The search asks which of 10 crystals that contain aluminium has an estimated Vickers hardness of 4.62 GPa, within 0.20 GPa. The estimated Vickers hardness is calculated with PET-MAD-S 1.6 in UPET 0.3.1, one candidate at a time. Earlier calculations give the bulk modulus of each candidate, and these values are listed in the following table.

| candidate | structure | bulk modulus (GPa) |
|---|---|---|
| AlGa2In3Sb6 | Cm | 45.17 |
| Al5B2As5P2 | R3m | 83.03 |
| AlGa3Sb2As2 | Amm2 | 56.68 |
| Al3In2Sb2P3 | Cm | 60.64 |
| Al3B5As8 | Cm | 88.63 |
| Al4As3P | P-43m | 70.24 |
| Al3GaIn2P6 | P31m | 75.08 |
| Al2In4Sb4PN | P-4m2 | 57.51 |
| AlAs | zinc blende | 68.14 |
| Al4GaN5 | I-4 | 194.02 |

For crystals that contain aluminium, earlier results show that the bulk modulus and the estimated Vickers hardness mostly rise together, with a higher bulk modulus usually meaning a higher estimated Vickers hardness. This pattern guided which candidates were tried. The first candidate is AlAs, which gives 6.05 GPa. Since the value lies above the target, the search moves to a lower bulk modulus and takes Al2In4Sb4PN (57.51 GPa), which yields 3.88 GPa. Drawing a straight line through the two most recent results places the target near a bulk modulus of 61.13 GPa. The nearest remaining candidate is Al3In2Sb2P3 (60.64 GPa), which yields 4.72 GPa. That result matches the target of 4.62 GPa, so this crystal is the one that was sought.